The task is to find the biaxial strain in the (001) plane at which the band gap of RbKIBr (P4/mmm) reaches 4.52 eV, within 0.01 eV. We answer this with r2SCAN calculations in Quantum ESPRESSO 7.5. All structures were first relaxed with PBE and then used as they were. Only the settings 0, +1.2, +2.4 and +3.6 % can be used for runs.

The search begins with a run at +2.4 %, which gives 4.42 eV.

That falls short of the target. To learn which way to move, we run a second calculation at +3.6 % and obtain 4.37 eV.

A linear estimate based on the last two runs points to about 0.0 %. At 0 %, the closest setting available, we obtain 4.52 eV.

That is close enough to 4.52 eV to fall within the tolerance, and the search stops after three runs.